Exercise: setting the minimum direct gap of HfPtS4 (P2/m) by changing the biaxial strain in the (100) plane

Here the task is to tune the biaxial strain in the (100) plane until the minimum direct gap of HfPtS4 (P2/m) is 0.86 eV, within 0.01 eV. The runs are done with PBE+D3(BJ) in GPAW. The available runs cover -3.6, -2.4, -1.2 and 0 %, and no other settings.

Starting at −2.4 %, we obtain 0.82 eV. That is too low. One run does not show which way to go, so the second run is at −1.2 %. It gives 0.86 eV. The result is within the tolerance, and the search is finished after two runs.